### Strain along [1-100] under uniaxial stress needed to reach a target uniaxial stress in Si2Ge (P-3m1)

Using PBEsol in GPAW 26.7.0, we determine at which strain along [1-100] under uniaxial stress the uniaxial stress of Si2Ge (P-3m1) comes to 3.368 GPa, within 0.400 GPa. For this question, results exist at -2.4, -1.2, +1.2 and +2.4 % only.

Run one is made at -2.4 %. It gives -3.602 GPa.

Because more stretching needs more tensile stress, a result that is too low tells us which side to search on. The next run uses -1.2 % and gives -1.790 GPa.

Drawing a straight line through the last two points gives about +2.2 % for the target. The nearest setting we can use is +2.4 %. It gives 3.488 GPa.

The value is within the tolerance, which completes the search after three runs.